# Search for a target density of states near the Fermi level among crystals that contain niobium

To find which of 16 crystals that contain niobium has a density of states near the Fermi level of 1.797 states/eV per atom within 0.040 states/eV per atom, candidates are calculated singly with PBEsol in VASP 6.6.1. Earlier calculations give the mean nearest-neighbour distance for every candidate, as listed below.

```
candidate     structure  mean nearest-neighbour distance (Å)
TiNb2PdSi4           Pm                               2.5225
Ta2Nb2CrN5        P-6m2                               2.1701
Nb2Mo3           I4/mmm                               2.7382
HfTi2Nb2N5         R-3m                               2.1505
TaNbMoP3           Amm2                               2.4861
TaNbW2           P4/mmm                               2.7776
HfTi3NbN5           R3m                               2.1354
TaNb4N5          I4/mmm                               2.1672
Nb5Ge2SnC2          R3m                               2.2827
Ta2NbW2C5          R-3m                               2.1895
ZrNb2       cubic Laves                               2.9031
NbMoC2             Pmm2                               2.1971
NbGaP             P-62m                               2.5786
NbVSiC              R3m                               2.2044
Hf3Nb3Si2           R32                               2.6592
Nb5Al2C3           R-3m                               2.3087
```

For crystals that contain niobium, earlier results link the mean nearest-neighbour distance to the density of states near the Fermi level: where the mean nearest-neighbour distance is larger, the density of states near the Fermi level is mostly higher. The choice of candidates follows this. TiNb2PdSi4 comes first and gives a density of states near the Fermi level of 0.432 states/eV per atom. With the value too low, the next candidate is ZrNb2, with a larger mean nearest-neighbour distance (2.9031 Å). It yields 1.784 states/eV per atom. This crystal satisfies the target, and no further candidates are needed.